### Volume per atom of PdSeS (Pca2_1) as a function of biaxial strain in the (001) plane

The aim is to find the biaxial strain in the (001) plane at which the volume per atom of PdSeS (Pca2_1) reaches 21.30 Å³, within 0.05 Å³. This is determined from rVV10 calculations in the unnamed plane-wave code. Results can be obtained for -1.5, -0.75, 0, +0.75 and +1.5 %, and for no setting in between or beyond.

The initial run is at −0.75 %. It gives 21.07 Å³. So far the result is too low. It is known that stretching a crystal usually gives it more volume. This points to +0.75 % as the next setting, and it gives 21.57 Å³. The last two runs define a straight line that meets the target at about −0.06 %. Running at the nearest available setting, 0 %, gives 21.32 Å³. This meets the target within the tolerance. The search ends after three runs.